The aim is to identify, from 8 films with (11-20) faces that contain chlorine, a crystal whose electron affinity equals 1.66 eV with a tolerance of 0.06 eV. Candidates are calculated one after another with HSE06 in VASP. The crystal structures had previously been relaxed with PBEsol. The candidates are listed below together with their band gap, as obtained in earlier calculations.

| candidate | crystal structure | film | band gap (eV) |
|---|---|---|---|
| LiAgCl2(11-20) | R3m | 4.0 Å | 4.8 |
| LiCuBrCl(11-20) | P3m1 | 9.7 Å | 3.9 |
| CuCl(11-20) | wurtzite | 3.7 Å | 3.3 |
| Tl2BrCl(11-20) | R-3m | 4.5 Å | 4.5 |
| Li2BrCl(11-20) | P3m1 | 4.0 Å | 6.7 |
| Mg2AsCl(11-20) | R3m | 10.9 Å | 1.4 |
| Cd2AsCl(11-20) | P3m1 | 4.4 Å | 2.6 |
| Cd2PCl(11-20) | P3m1 | 8.6 Å | 1.7 |

In the case of films with (11-20) faces that contain chlorine, earlier work shows that a larger band gap is largely associated with a smaller electron affinity, and the search is steered accordingly.

The first candidate, Cd2PCl(11-20), gives an electron affinity of 4.03 eV. With the value too high, a larger band gap is sought, and Li2BrCl(11-20) (6.7 eV) is selected. It returns 1.68 eV. The target is reproduced within the tolerance, and this crystal is accordingly selected.